## Which biaxial strain in the (100) plane puts the density of Si5GeN8 (Pm) where I want it

Goal: a density of 3.666 g/cm³ for Si5GeN8 (Pm), within 0.005 g/cm³, by tuning the biaxial strain in the (100) plane. Calculations: LDA in VASP. My runs have to be done at one of -2.25, -1.5, -0.75 and 0 %.

At 0 % the result is 3.633 g/cm³. Result is too low. From physics, stretching a crystal usually lowers its density. Next I ran −1.5 %, and it gave 3.703 g/cm³. By a straight line through the last two results, the target lies at about −0.71 %. I ran the nearest setting, −0.75 %, and got 3.668 g/cm³. Good enough: the result is within tolerance, and I made three runs in total.